A sequence of runs with PBEsol in Quantum ESPRESSO is carried out to identify the biaxial strain in the (001) plane at which the longitudinal speed of sound of InB3N4 (P-43m) equals 9.31 km/s within 0.01 km/s. The settings considered here are restricted to -0.75, 0, +0.75 and +1.5 %.

The first run, at -0.75 %, yields 9.58 km/s.

Since the result at the outermost setting already exceeded the target, only settings on one side were left. The calculation was then repeated with +0.75 %, which gave 9.41 km/s.

A linear estimate from the last two runs places the target near +1.63 %. The closest setting available is +1.5 %, and it yields 9.31 km/s.

This lies within the tolerance, and the search was concluded after three runs.